### Screening crystals of three elements for a specified band gap

Which of 8 crystals of three elements has a band gap of 0.246 eV, within 0.020 eV? We calculate the band gap with vdW-DF-cx in Quantum ESPRESSO, one candidate at a time. The crystal structures used here come from an earlier relaxation with rVV10. We know the mean atomic mass of all candidates in advance, as the table below shows.

```json
[
  {"candidate": "W2Te3Se (P-6m2)", "mean atomic mass (u)": 138.2},
  {"candidate": "W2Te3Se (P-3m1)", "mean atomic mass (u)": 138.2},
  {"candidate": "GeBi2Te4 (R-3m)", "mean atomic mass (u)": 143.0},
  {"candidate": "AlB2N3 (P3m1)", "mean atomic mass (u)": 15.1},
  {"candidate": "AlB2As3 (P3m1)", "mean atomic mass (u)": 45.6},
  {"candidate": "AlB2P3 (P3m1)", "mean atomic mass (u)": 23.6},
  {"candidate": "W2Te3Se (P3m1)", "mean atomic mass (u)": 138.2},
  {"candidate": "AlB2Sb3 (P3m1)", "mean atomic mass (u)": 69.0}
]
```

For crystals of three elements, previous results indicate that mean atomic mass and band gap mostly rise together, so that a higher mean atomic mass points to a larger band gap. This serves as a guide in the search.

1. A first calculation, for GeBi2Te4, returns 0.518 eV.
2. Since the result exceeds the target, the next candidate has a lower mean atomic mass. We take AlB2Sb3 (69.0 u) and find 0.000 eV.
3. We are below the target and move to W2Te3Se (P-6m2), whose mean atomic mass of 138.2 u is higher. This gives 0.259 eV.

The crystal therefore satisfies the condition, and the search stops here.